Looking for a density of 4.655 g/cm³ within 0.070 g/cm³ among 10 crystals of space group R-3, calculating one candidate at a time with LAK in VASP. The candidates with their known mean atomic mass:

| candidate | mean atomic mass (u) |
|---|---|
| SrSnB2O6 | 32.39 |
| KSbO3 | 41.77 |
| MgSnB2O6 | 26.06 |
| NaSbO3 | 38.55 |
| CaSnB2O6 | 27.64 |
| BaSnB2O6 | 37.37 |
| TlSbO3 | 74.83 |
| AlInB2O6 | 25.94 |
| CaY2CrO6 | 36.59 |
| La2MgSiO6 | 42.62 |

Earlier work on crystals of space group R-3 suggests a rule of thumb: where the mean atomic mass is higher, the density is mostly higher too. We follow it here.

1. Run 1 is SrSnB2O6, and the density comes out as 4.456 g/cm³.
2. That falls short. Trying a higher mean atomic mass with CaY2CrO6 (36.59 u) gives 4.679 g/cm³.

That settles it: this is the crystal we were looking for.